Determination of the biaxial strain in the (001) plane at which NbRuPb2O6 (P4/mmm) reaches a target volume per atom

Target: volume per atom of NbRuPb2O6 (P4/mmm) equal to 13.80 Å³, tolerance 0.03 Å³. Variable: biaxial strain in the (001) plane. Method: MACE-MPA-0. Program: MACE. Runs are available only at the following settings: -2, -1, 0, +1 and +2 %.

Run 1, at 0 %: 13.53 Å³. As stretching a crystal usually gives it more volume, a value that is too low indicates on which side to continue. The next run uses +1 % and yields 13.67 Å³. A straight line through the last two runs reaches the target at about +1.9 %. The nearest available setting is +2 %, which gives 13.82 Å³. The search is terminated: the tolerance is satisfied after three runs.